Target: a lattice parameter a of 6.3419 Å for CaCl2 (rutile), within 0.0200 Å, to be reached by adjusting the pressure. Runs use SCAN in VASP. Calculations are available at 0, 1.5, 3 and 6 GPa and at no other settings.

At 0 GPa the result is 6.3758 Å.

Next run: 1.5 GPa, chosen because the value is too high and pressure usually shortens the lattice parameters. It gives 6.2878 Å.

Search ends without a match. 6.3419 Å lies between the results of the neighbours 0 GPa and 1.5 GPa, yet both miss the tolerance. 0 GPa comes closest at 6.3758 Å, and linear interpolation puts the target near 0.6 GPa.